A search through crystals of four elements for a wanted effective hole mass

Which of 9 crystals of four elements has an effective hole mass of 0.40 mₑ, within 0.06 mₑ? To answer this, the effective hole mass was calculated one candidate at a time using WC in SIESTA.

For each of the candidates, the minimum direct gap had already been calculated previously, and the values are listed below.

<table>
<tr><th>candidate</th><th>minimum direct gap (eV)</th></tr>
<tr><td>Mg3HgSeS3 (P3m1)</td><td>1.353</td></tr>
<tr><td>AlGaAg2S4 (I-4)</td><td>1.485</td></tr>
<tr><td>ZnCdGe2O6 (R3)</td><td>1.883</td></tr>
<tr><td>LiNb2HO6 (R3)</td><td>3.060</td></tr>
<tr><td>GeSnTeSe (R3m)</td><td>0.322</td></tr>
<tr><td>GaInBi2O6 (P-6m2)</td><td>1.845</td></tr>
<tr><td>HfTiPb2O6 (P4/mmm)</td><td>1.654</td></tr>
<tr><td>ZrTiGe2O6 (I4mm)</td><td>2.461</td></tr>
<tr><td>Cd3HgSeS3 (P3m1)</td><td>0.471</td></tr>
</table>

Earlier results for crystals of four elements show that those with a larger minimum direct gap mostly also have a larger effective hole mass, and this trend was used to guide the choice of candidates. I started with LiNb2HO6, and its effective hole mass comes out as 1.67 mₑ. Because the last result is too high, AlGaAg2S4 was taken next, as its minimum direct gap of 1.485 eV is smaller, and the calculation gives 0.54 mₑ. The last two results give a straight line that reaches the target at a minimum direct gap of roughly 1.290 eV, and Mg3HgSeS3, whose minimum direct gap of 1.353 eV is nearest among those left, gives 0.41 mₑ. This meets the target of 0.40 mₑ within the tolerance, so the search ends with this crystal after three runs.